### A screen of crystals of four elements for a chosen minimum direct gap

Which of 8 crystals of four elements has a minimum direct gap of 2.80 eV, within 0.08 eV? Candidates were calculated one after another with evGW0@PBEsol in VASP. Structural relaxation had been carried out beforehand with r2SCAN. Known values of the mean atomic mass for all candidates are given in the following table.

```
candidate           mean atomic mass (u)
CuBC4N4 (P-43m)                     17.8
ZrTiPb2O6 (P4/mmm)                  64.9
BaGaBO4 (Pnma)                      40.3
ZrSi2GeO8 (Pm)                      29.0
GaPbBO4 (Pnma)                      50.2
Sr2ZrTiO6 (P4/mmm)                  41.0
AgGeBO4 (I-4)                       36.5
Ba2ZrTiO6 (P4/mmm)                  51.0
```

Guided by earlier results for crystals of four elements, candidates were chosen on the basis that a higher mean atomic mass mostly goes with a smaller minimum direct gap among them.

We began with Ba2ZrTiO6, whose minimum direct gap comes out as 4.10 eV. Next, ZrTiPb2O6 was chosen for its higher mean atomic mass of 64.9 u, since the previous value was too high. It yields 2.80 eV. With this result within the tolerance, the crystal meets the target of 2.80 eV, and no further candidates were examined.